Calculations with PBE (VASP) were used to establish which biaxial strain in the (10-10) plane brings the strain normal to the plane of ScFeGe (P-62m) to 0.6 %, with a tolerance of 0.1 %. Only the settings -1, -0.5, +0.5 and +1 % were accessible in the calculations.

The first run, at -1 %, gives 1.2 %.

So far the result is too high, and a crystal that is stretched in a plane usually gets thinner across it. The search therefore moves to +0.5 %, where the value is -0.5 %.

The linear estimate based on the last two runs is about -0.47 %. Running at the nearest available setting, -0.5 %, yields 0.6 %.

With this value inside the tolerance, the search is complete.